The lattice parameter a of MnNiAsBr (P3m1) should come to 3.4275 Å, within 0.0100 Å. The question is which pressure achieves this. Runs with PBEsol in VASP are used to find out. Only 0, 4, 8, 12 and 16 GPa can be used. Other settings are not available for runs.

A first calculation at 0 GPa gives 3.5668 Å. The value so far is too high. It is known that pressure usually shortens the lattice parameters. The next setting is therefore 8 GPa. It gives 3.4312 Å. The target is met. The search ends here, after two runs.